# Screening of films with (11-20) faces that contain chlorine for a target electron affinity

The task was to find which of 14 films with (11-20) faces that contain chlorine has an electron affinity of 3.734 eV, within 0.100 eV. The electron affinity was calculated for one candidate at a time with PBE in VASP. Previously calculated mean nearest-neighbour distances of the candidates are listed below.

```
candidate        crystal structure                   film  mean nearest-neighbour distance (Å)
RbLaCl4(11-20)                R-3m                 10.2 Å                                2.878
LiYNCl(11-20)                  R3m                  7.0 Å                                2.188
CsMgICl2(11-20)                  –  7 Å, I at the surface                                2.784
CuAgCl2(11-20)                P3m1                  7.9 Å                                2.334
Li4BrCl3(11-20)               R-3m                  9.3 Å                                2.469
KNaCl2(11-20)                 R-3m                  8.5 Å                                2.820
Sn2SbCl(11-20)                R-3m                  9.0 Å                                2.871
Cd2AsCl(11-20)                P3m1                  6.7 Å                                2.593
AlCuNCl(11-20)                P3m1                  6.5 Å                                1.958
Ag2BrCl(11-20)                R-3m                  4.1 Å                                2.406
CsRbICl(11-20)                 R3m                  7.7 Å                                3.422
K4NaCl5(11-20)                R-3m                  6.6 Å                                3.021
CuCl(11-20)               wurtzite                  3.8 Å                                2.225
K5BrCl4(11-20)                R-3m                  4.6 Å                                3.017
```

Previous results for films with (11-20) faces that contain chlorine had shown that a larger mean nearest-neighbour distance was mostly accompanied by a smaller electron affinity, and the next pick was based on this.

A first calculation for CsMgICl2(11-20) returned 2.514 eV. With the result too low, the search moved to a smaller mean nearest-neighbour distance: CuAgCl2(11-20) (2.334 Å), which gave 4.104 eV. A straight line through the last two results put the target at a mean nearest-neighbour distance of about 2.439 Å. Of the remaining candidates, Li4BrCl3(11-20) came nearest (2.469 Å) and gave 1.774 eV. By linear estimate, the target corresponded to a mean nearest-neighbour distance of about 2.355 Å. Ag2BrCl(11-20) was the closest remaining match at 2.406 Å and gave 3.690 eV. This crystal satisfied the criterion, and the search was closed.